At which share of Te replaced by Se does the lattice parameter b of Mg5HgTe5S (Cm) equal 4.5223 Å, within 0.0100 Å? Calculations with PBEsol in SIESTA settle it. Only 0, 40, 60, 80 and 100 % can be used. Other settings are not available for runs.

The first run is at 40 %. It gives 4.4152 Å. Too low so far. To find the direction, the next run is at 0 %. The result is 4.5242 Å. This lies within the tolerance. The search took two runs.